Which biaxial strain in the (001) plane brings the density of Ba2ZrPbO6 (I4/m) to 7.326 g/cm³, within 0.010 g/cm³? Calculations with PBEsol in GPAW can answer this. No settings other than -0.8, 0, +0.8 and +1.6 % can be used for the runs.

At 0 %, the calculation gives 7.406 g/cm³.

At this point the result is too high. It is known that stretching a crystal usually lowers its density, so the search moves to +1.6 %. This gives 7.251 g/cm³.

Linearly, the target would be reached at about +0.83 %. The nearest setting available is +0.8 %, and it yields 7.329 g/cm³.

This lies within the tolerance, so the search ends here.